At which biaxial strain in the (001) plane does the density of states near the Fermi level of TiWO4 (I-4m2) reach 0.265 states/eV per atom, give or take 0.007 states/eV per atom? Calculations with rSCAN in VASP 6.6.1 can answer that. Only -1.5, 0, +1.5 and +3 % are available as settings for the runs.

The first run, at 0 %, gives 0.303 states/eV per atom.

It is too high so far, but one run alone cannot tell us which way to move. A second run at +3 % gives 0.412 states/eV per atom.

On a straight line through the last two points, the target sits at about −1.0 %. The closest setting available is −1.5 %, with a result of 0.264 states/eV per atom.

With this result inside the tolerance, the search is complete after three runs.